Sr2HfTiO6 (Amm2), density. Want 6.12 g/cm³, within 0.02 g/cm³. Will scan biaxial strain in the (001) plane. PBEsol calculations in the unnamed code. The available settings are -1.5, 0, +1.5 and +3 %. Nothing in between can be run.

First calculation at +1.5 % gives 6.24 g/cm³.

+3 % is next, because stretching a crystal usually lowers its density and the value so far is too high. It gives 6.13 g/cm³. +3 % works. Value 6.13 g/cm³, on target. Two runs in all.